The question is at which pressure the lattice parameter c of Mg3Zn3Cd2O8 (Cm) reaches 5.74 Å, within 0.01 Å. I answered it with r2SCAN calculations in VASP 6.6.1. Any run would have to use one of 0, 3, 6 and 12 GPa.

I started at 3 GPa. That gives 5.70 Å. The current value is too low. The relevant fact here is that pressure usually shortens the lattice parameters. Following it, the next setting is 0 GPa. That run gives 5.74 Å. This one is within the tolerance. The search is finished.